Which strain along [100] under uniaxial stress brings the mean nearest-neighbour distance of Ge2TeSe (Pmc2_1) to 2.6296 Å within 0.0006 Å? Runs with rev-vdW-DF2 in VASP 6.6.1 answer this. We can only run the calculations at -3.6, -2.4, -1.2 and 0 %.

The first run, at -1.2 %, gives 2.6337 Å. The value so far is too high. Since stretching a crystal usually moves its atoms apart, the next setting is -2.4 %. It gives 2.6295 Å. The target is met at -2.4 %, with 2.6295 Å, after two runs. An interpolation between runs puts exactly 2.6296 Å at about -2.37 %.